The aim is to find the pressure at which the mean nearest-neighbour distance of VRuBi2O6 (P4/mmm) equals 2.0681 Å to within 0.0020 Å. I use PBEsol calculations carried out with VASP. The settings available to me were 0, 4, 8 and 12 GPa, and I have no results in between.

A first calculation at 0 GPa results in 2.0808 Å. At this point my result was too high. It is known that pressure usually brings the atoms closer together, so the next setting I chose was 8 GPa, and it yielded 2.0575 Å.

From a linear estimate based on the last two runs, I expect the target near 4.4 GPa. I run the closest available setting, 4 GPa, and obtain 2.0688 Å. This is close enough to 2.0681 Å to meet the tolerance, and I stopped there.